The goal is a Fermi velocity of 9.946 ×10⁵ m/s for CuAu2Sn (Heusler), give or take 0.010 ×10⁵ m/s. The question is what pressure gets there. We use r2SCAN calculations in VASP 6.6.1 to find out. Runs were possible at a fixed set of settings only. These were 0, 2, 4 and 6 GPa.

At 0 GPa, the calculation gives 9.742 ×10⁵ m/s. With 4 GPa, the value is 9.943 ×10⁵ m/s. This setting comes next because the first run, at one end of the range, gave a value that was too low. Only one side was left to try. That is within the tolerance, and the search ends.